### Finding the biaxial strain in the (11-20) plane that gives CuAuSnBi (P3m1) a chosen mean nearest-neighbour distance

The question here is at which biaxial strain in the (11-20) plane the mean nearest-neighbour distance of CuAuSnBi (P3m1) reaches 2.7222 Å, within 0.0020 Å. We answer it with calculations using r2SCAN in the unnamed plane-wave code. Keep in mind that runs exist for -2, -1, 0, +1 and +2 % only.

The first run, at 0 %, gives 2.7049 Å.
Given that the value is too low and that stretching a crystal usually moves its atoms apart, the appropriate next setting is +1 %. It yields 2.7144 Å.
A straight line through the last two runs reaches the target at about +1.8 %. The nearest setting available is +2 %, which gives 2.7233 Å.
With this result the target of 2.7222 Å is met, and the search ends.